At which strain along [11-20] under uniaxial stress does the volume per atom of VSi2 (P6_422) reach 12.284 Å³, within 0.010 Å³? Calculations with r2SCAN in VASP answer this. The available settings are -2.4, -1.6, -0.8 and 0 %. No others can be used.

First, a run at 0 %. It gives 12.505 Å³. The value so far is too high. It is known that stretching a crystal usually gives it more volume. The next run therefore used -1.6 % and gave 12.359 Å³. A straight line through the last two runs reaches the target at about -2.42 %. The nearest available setting is -2.4 %. It gives 12.287 Å³. This is close enough to the target of 12.284 Å³. The search stops here.